## Pt2SnSb2Te6 (R3m) and biaxial strain in the (0001) plane: a step-by-step search for a wanted mean nearest-neighbour distance

This search asks which biaxial strain in the (0001) plane gives Pt2SnSb2Te6 (R3m) a mean nearest-neighbour distance of 2.915 Å, with a tolerance of 0.001 Å. The answer comes from a series of calculations with rev-vdW-DF2 in VASP. Only -3, -2, -1 and 0 % are available as settings for the runs, and any answer must be chosen from among them.

A first run at 0 % gives us 2.919 Å.
Since the result so far is too high and since stretching a crystal usually moves its atoms apart, the sensible next step is -1 %. Running it gives 2.915 Å.
This is close enough to 2.915 Å to count as a match, so no further runs are needed. In total we made two runs.